**Search over biaxial strain in its plane for a wanted film height of Li4I2O (single layer)**

Using UPET with PET-OMAD-S, the search determines the biaxial strain in its plane at which the film height of Li4I2O (single layer) equals 4.66 Å, within a tolerance of 0.01 Å. Calculations are limited to a fixed set of settings, namely 0, +0.75, +1.5 and +2.25 %.

The search begins at 0 %, where the calculation gives 4.73 Å. With the starting setting at the edge of what is available and its result above the target, the search can only proceed in one direction. It moves to +0.75 %, where the calculation returns 4.70 Å. A straight line through the last two runs reaches the target at about +1.75 %. The nearest available setting is +1.5 %, which gives 4.66 Å. This result lies within the tolerance around the target of 4.66 Å, so the search stops here after three runs.